This page records a search among 10 films that contain germanium for an ionisation energy of 6.51 eV (tolerance 0.10 eV). Each candidate was calculated individually with PBE as implemented in Quantum ESPRESSO.

Earlier calculations provide the band gap for every candidate, as given in the following table.

| candidate | crystal structure | film | band gap (eV) |
|---|---|---|---|
| GeC(10-10) | wurtzite | 11.3 Å, H-capped | 2.6 |
| GeO2(0001) | – | 10 Å, O at the surface | 3.3 |
| Ge2SnTe3(11-20) | – | 13 Å, Sn at the surface | 0.2 |
| Mg6SiGe2(100) | Immm | 4.5 Å | 0.4 |
| ZnGeN2(010) | Pna2_1 | 6.5 Å | 1.5 |
| Li2WGeO6(11-20) | R-3 | 10.1 Å | 2.2 |
| Si2GeSn3(010) | Imm2 | 8.6 Å, H-capped | 0.2 |
| SiGe3(10-10) | P6_3mc | 13.9 Å, H-capped | 0.6 |
| GeSn2C(11-20) | P3m1 | 7.9 Å | 0.4 |
| ZrGeTe4(110) | Cmc2_1 | 11.5 Å | 0.5 |

Earlier results for films that contain germanium show that those with a larger band gap mostly have a higher ionisation energy. This tendency guides the choice of the next candidate. Starting with ZrGeTe4(110), the result is 4.72 eV. As the result falls short of the target, the search moves to a larger band gap. The next candidate, ZnGeN2(010) (1.5 eV), yields 5.95 eV. Linear estimate from the last two results: a band gap of about 2.0 eV. The closest remaining candidate is Li2WGeO6(11-20), at 2.2 eV. It gives 6.56 eV. This is the crystal that was looked for, and the search concludes after three runs.